Which of 13 crystals that contain scandium has an entropy at 298 K of 32 J/(K·mol of atoms), within 1 J/(K·mol of atoms)? We calculate the entropy at 298 K one candidate at a time with PET-OMAD-S in UPET.

The candidates and their known mean atomic masses are as follows.

| candidate | structure | mean atomic mass (u) |
|---|---|---|
| ScAlIn2N4 | Cmmm | 44.70 |
| ScAl2 | cubic Laves | 32.97 |
| Sc2AlIn5 | I4/mmm | 86.37 |
| Sc4Cu3Ru | Im-3m | 58.94 |
| Sc3HfN4 | Pm-3m | 46.17 |
| ScGa2Cu3O6 | C2/m | 39.25 |
| ScInN2 | P-4m2 | 46.95 |
| ScAlInN3 | P3m1 | 38.13 |
| YScGaN3 | P3m1 | 40.93 |
| ScAlIn2 | P4/mmm | 75.39 |
| ScTi | Pmma | 46.41 |
| Y3ScS4 | Pm-3m | 54.99 |
| Sc2CuRu | P4/mmm | 63.63 |

For crystals that contain scandium, earlier results mostly pair a higher mean atomic mass with a higher entropy at 298 K. Candidates are picked with this in mind.

We start with ScAlIn2, which gives 36 J/(K·mol of atoms). Above target, so we choose a lower mean atomic mass. Sc2CuRu (63.63 u) gives 32 J/(K·mol of atoms). With this result, the crystal that was looked for is found after two runs.